For ZnSiO3 (Imm2), the density depends on the biaxial strain in the (010) plane. The aim is a density of 5.073 g/cm³, within 0.010 g/cm³. We calculate it with rigid-ion Morse in LAMMPS 22 Jul 2025. Runs are possible at -2, -1, 0, +1 and +2 %, and at no other setting.

The first run, at -1 %, gives 5.230 g/cm³.

The current value is too high. We recall that stretching a crystal usually lowers its density. This points to 0 % as the next setting, and the calculation gives 5.167 g/cm³.

This moved toward the target but stopped short. A run further along, at +2 %, gives 5.043 g/cm³.

The target lies between the results at 0 % and +2 %. The next run is therefore at +1 %, between the two. It gives 5.106 g/cm³.

No available setting meets the target. The results for +1 % and +2 % enclose 5.073 g/cm³, yet both fall outside the tolerance. Of these, +2 % comes nearest, with 5.043 g/cm³. Linear interpolation places the target at about +1.5 %.